Target for AlN (wurtzite): band gap of 2.583 eV, tolerance 0.010 eV. The setting varied is thickness of a film with (10-10) faces. Calculations use PBEsol in VASP. The available settings are 8.1, 10.8, 13.5 and 16.2 Å, and no others can be run.

At 16.2 Å the result is 2.777 eV.

Starting at an end of the range gave a value that was too high. That leaves settings on one side only. The next run uses 10.8 Å and gives 2.687 eV.

Still short of the target. Further on, at 8.1 Å: 2.583 eV.

At 8.1 Å the result, 2.583 eV, meets the target of 2.583 eV.